Screening crystals that contain sulfur by volume per atom

We look for a crystal with a volume per atom of 25.43 Å³ within 0.30 Å³ among 8 crystals that contain sulfur. Each candidate gets its own PET-OMAD-S calculation in UPET 0.3.1. The candidates and their known mean atomic masses:

```
candidate	structure	mean atomic mass (u)
Sn2SeS3	R-3m	69
Pb4Te2SeS	R3m	149
YGeSbS4	I-4m2	59
RbLuS2	R-3m	81
ZnCd3SeS3	Cm	72
Ge2SeS3	R-3m	53
Li4TiS4	I-42m	23
BaSr3S4	Pm-3m	66
```

Earlier results on crystals that contain sulfur guide the search. In that group, crystals whose mean atomic mass is higher mostly have a larger volume per atom.

The search begins with YGeSbS4 and obtains 22.76 Å³. The value lies below the target, so the next candidate has a higher mean atomic mass: RbLuS2 at 81 u, giving 25.43 Å³. With 25.43 Å³, RbLuS2 answers the question after two runs.